**Finding the biaxial strain in the (001) plane that gives Ta2NbVS8 (Pmmm) a chosen maximum atomic spin moment**

Using r2SCAN in VASP, we look for the biaxial strain in the (001) plane that brings the maximum atomic spin moment of Ta2NbVS8 (Pmmm) to 1.544 μB, within 0.009 μB. PBEsol supplies the relaxed structures on which these calculations rest. Runs are available at -3, -2, -1 and 0 % and at no other setting, so the answer must be one of these.

We begin at 0 %, which gives 1.610 μB. Our first choice is the setting at one end of the range, and the result is too high. Only one side is left to search. We continue with -1 %, which gives 1.540 μB. The result matches 1.544 μB within the tolerance, which ends the search.